Search for a given minimum direct gap among crystals that contain cadmium

The question addressed here is which of 10 crystals that contain cadmium has a minimum direct gap of 1.0 eV, within 0.1 eV. The minimum direct gap is calculated for one candidate at a time with PBEsol in FLEUR. Structural relaxation preceded these calculations and was performed with r2SCAN. The following table lists the candidates together with their mean atomic mass, which is already known.

| candidate | structure | mean atomic mass (u) |
|---|---|---|
| BaCdPF | P4/nmm | 75 |
| Cd5TeSe4 | I-4m2 | 101 |
| YInCd2O5 | P6_3/mmc | 57 |
| CdAgAuSiS4 | I-4 | 72 |
| Cd4SeS3 | P3m1 | 78 |
| Cd3TeS2 | Cmc2_1 | 88 |
| Cd4TeSeS2 | Cm | 90 |
| CdPbTeS | R3m | 120 |
| AlCdNO | Pmc2_1 | 42 |
| CdF2 | P6_222 | 50 |

The choice of candidates rests on earlier findings for crystals that contain cadmium, according to which their mean atomic masses and minimum direct gaps mostly vary in opposite directions.

The initial candidate, CdAgAuSiS4, gives a value of 0.6 eV. Because this value is below the target, the next calculation concerns YInCd2O5, whose mean atomic mass is lower, at 57 u. It returns 1.0 eV. The value lies within the tolerance of the target, and the crystal sought has been identified after two runs.